The question is at which biaxial strain in the (001) plane the density of GaInSbAs (Pmm2) comes to 5.66 g/cm³, within 0.01 g/cm³. It is settled by PBEsol calculations run in GPAW. Possible settings: -1.5, -0.75, 0, +0.75 and +1.5 % only.

The first run, at 0 %, gives 5.58 g/cm³.

Current result too low, and stretching a crystal usually lowers its density, so the search moves to -1.5 %. Result: 5.66 g/cm³. This is within the tolerance, so the search ends.